Here is how I found the strain along [110] under uniaxial stress at which BaSrHf2O6 (P4/mmm) has a volume per atom of 14.231 Å³, to within 0.020 Å³. All runs were done with PBEsol in VASP 6.6.1. Runs are possible only at -2.4, -1.2, 0, +1.2 and +2.4 %, so that is the set of settings to choose from.

At +1.2 %, the first calculation came out at 14.111 Å³. Since the value was too low and stretching a crystal usually gives it more volume, the sensible next step was +2.4 %. It gave 14.220 Å³. Since this lies within the tolerance, the search was complete after two runs.